At what biaxial strain in the (10-10) plane does the density of GaAs (wurtzite) reach 4.94 g/cm³, to within 0.01 g/cm³? We answer this with calculations using MACE-MPA-0 in MACE. Runs are available at -2, -1, 0, +1 and +2 % only, so the answer must be sought among these settings.

The first run, at +1 %, gives 5.00 g/cm³.

As the current value is too high and stretching a crystal usually lowers its density, the search moves to +2 %. This gives 4.94 g/cm³.

This is within the tolerance, so the search stops here.